This page records a search among 10 crystals of the NiAs type for a lattice parameter a of 3.167 Å (tolerance 0.040 Å). Calculations were done one by one with MACE-MPA-0 in MACE 0.3.16. The candidates, with their known mean atomic mass:

```
candidate,mean atomic mass (u)
VS,42
PdSb,114
CrAs,63
NiSe,69
ZrN,53
PtSb,158
NiSb,90
LaP,85
BaO,77
SiC,20
```

In earlier results for crystals of the NiAs type, the lattice parameter a is mostly larger when the mean atomic mass is higher. This trend guides the choice. For PtSb, the first one I calculated, the lattice parameter a is 4.226 Å. Too high. I moved to NiSe, whose mean atomic mass is lower at 69 u, and got 3.701 Å. To bring the value down I chose SiC, with a lower mean atomic mass (20 u). It gives 2.919 Å. The linear estimate from the last two points gives a mean atomic mass of about 36 u. Of the remaining crystals, VS comes closest at 42 u, with 3.198 Å. This is the crystal I was looking for, so the search ends here.